**Finding the right biaxial strain in the (0001) plane for the volume per atom of Ge (P6_3/mmc)**

The question was at which biaxial strain in the (0001) plane the volume per atom of Ge (P6_3/mmc) reaches 23.752 Å³, to within 0.080 Å³. I've tried to answer it with PBEsol calculations in GPAW. I should mention that I'm limited to -2, -1, 0, +1 and +2 %, and runs at any other setting aren't possible.

I started at 0 %, which gave 22.993 Å³. Because stretching a crystal usually gives it more volume, a value that is too low tells you which side of the range to search. I therefore went to +1 % and got 23.335 Å³. A linear estimate from the last two points puts the target at roughly +2.2 %, so the next run was at +2 %, the closest available setting, giving 23.731 Å³. That falls within the tolerance, so no further runs were needed.